Which of 11 crystals of three elements has a minimum direct gap of 2.7 eV, within 0.2 eV? The minimum direct gap is calculated for one candidate at a time, with HSE06@PBE in GPAW. The crystal structures had been relaxed with PBE+D3(BJ) before these calculations. The table lists the candidates with their known mean atomic mass.

| candidate | structure | mean atomic mass (u) |
|---|---|---|
| HfPt2S6 | C2/m | 85 |
| Sn2SeS3 | Pmc2_1 | 69 |
| CdB2I8 | P-3m1 | 104 |
| Na3HI2 | P4/mmm | 54 |
| AlB5N6 | P-62m | 14 |
| GaInTe2 | R3m | 110 |
| BeIBr | Ima2 | 72 |
| SbSBr | Pnma | 78 |
| ZnSnO2 | P4/nmm | 54 |
| Mg4H2O5 | P-3m1 | 16 |
| PtSn2S6 | P-3m1 | 69 |

For crystals of three elements, earlier results link a higher mean atomic mass with a smaller minimum direct gap in most cases. The choice of the next candidate followed this rule.

The search starts with GaInTe2. The result is 0.6 eV.

This lies below the target. A lower mean atomic mass is needed. SbSBr has 78 u and gives 2.6 eV.

This crystal is therefore the one sought.